## Band gap of Sr2TiPbO6 (P4/mmm) as a function of pressure

We search for the pressure that brings the band gap of Sr2TiPbO6 (P4/mmm) to 0.334 eV within 0.010 eV, using revPBE in GPAW 26.7.0. The structures are relaxed with PBE first and then used as they are. We can run calculations only at 0, 1.5, 3 and 6 GPa.

The first run, at 0 GPa, gives 0.271 eV.

The first run takes the outermost setting and undershoots the target. With settings available on one side only, 1.5 GPa comes next and produces 0.335 eV.

That result meets the tolerance, and the search ends after two runs.